Selecting crystals that contain arsenic by density

Which of 16 crystals that contain arsenic has a density of 5.1 g/cm³, within 0.2 g/cm³? The density is calculated with PET-OMat-S+D3(BJ) in UPET 0.3.1, one candidate at a time. For every candidate the mean atomic mass is available beforehand:

| candidate | mean atomic mass (u) |
|---|---|
| GaIn3As4 (P-43m) | 89.23 |
| GaAs (wurtzite) | 72.32 |
| CdPbAs2 (I-42d) | 117.36 |
| Al3InSbAsP2 (Pm) | 56.80 |
| GaAl3As4 (Amm2) | 56.29 |
| TaNb2AsO10 (Amm2) | 42.98 |
| Bi4AsTeSe3Br (Cm) | 135.53 |
| BaCa2AsP (P4mm) | 64.68 |
| Al3AsP2 (Imm2) | 36.30 |
| AsPS3 (P2_1/c) | 40.42 |
| Al2In4AsP5 (Pm) | 61.92 |
| Bi4AsTe4I (C2/m) | 154.81 |
| Al3InAs4 (Cm) | 61.93 |
| BaMg2AsP (P4mm) | 58.37 |
| B2SbAs (R3m) | 54.58 |
| K3Li3AsP (R3m) | 30.50 |

In earlier results for crystals that contain arsenic, those whose mean atomic mass is higher mostly have a higher density. The selection follows this rule, restricted to crystals that contain arsenic.

First candidate: Al3InAs4, giving 4.3 g/cm³. This is too low, so a crystal with a higher mean atomic mass is next: GaAs, with 72.32 u. It gives 5.2 g/cm³. The search stops here, since this crystal meets the target. Total: two runs.